The volume per atom of SiO2 (P3_221) as a function of share of Si replaced by Ti

To pin down the share of Si replaced by Ti at which SiO2 (P3_221) had a volume per atom of 17.7 Å³, within 0.3 Å³, a series of PBEsol runs was made in VASP. Only a fixed set of settings was available for the simulations: 0, 33.3, 66.7 and 100 %.

A first calculation at 100 % yielded 19.7 Å³.

Since the first run, at one end of the settings, had landed too high, the remaining candidates all lay on one side of it. The calculation at 66.7 % followed and returned 17.6 Å³.

This result fell within the tolerance, so no further runs were needed. In all, the search took two runs.

Interpolated from the runs, the setting for exactly 17.7 Å³ came out at about 68.3 %.